**Picking a crystal by Debye temperature from crystals of the CsCl type**

I look among 12 crystals of the CsCl type for one with a Debye temperature of 533.51 K, to within 10.00 K. Each candidate is calculated in turn with AM05 in SIESTA.

From earlier calculations I already have the volume per atom of each candidate:

| candidate | volume per atom (Å³) |
|---|---|
| SrTl | 33.29 |
| LuAu | 21.02 |
| AlRh | 13.16 |
| CsCl | 35.17 |
| MgAg | 17.90 |
| SrMg | 35.25 |
| HfCu | 16.16 |
| SrCd | 31.48 |
| AlNi | 11.72 |
| CsBr | 40.01 |
| CsI | 48.18 |
| YAu | 22.05 |

Earlier results for crystals of the CsCl type show that those with a larger volume per atom mostly have a lower Debye temperature. I use this to choose the next candidate. For MgAg, the first candidate, the Debye temperature is 304.92 K. Too low, so next a crystal with a smaller volume per atom: AlNi, at 11.72 Å³. It gives 530.20 K. This is the crystal sought. Search finished after two runs.